### Finding the strain along [0001] under uniaxial stress that gives Mg2ZnO3 (P-3m1) a target minimum optical phonon frequency

Using PBEsol in the unnamed code, we looked for the strain along [0001] under uniaxial stress at which the minimum optical phonon frequency of Mg2ZnO3 (P-3m1) equals 137.5 cm⁻¹ to within 0.7 cm⁻¹. Only the settings -1.6, -0.8, 0, +0.8 and +1.6 % are available for runs, so the search is limited to these.

The search begins at +1.6 %, where the value is 130.8 cm⁻¹. The first run used the setting at the very end of the range, and its result came out too low. That leaves only the settings on one side of it, so the next run used +0.8 %, which gave 134.4 cm⁻¹.

The linear estimate from the last two runs is about +0.11 %. The closest setting we can use is 0 %, which yields 137.9 cm⁻¹. The result is within the tolerance, which completes the search after three runs.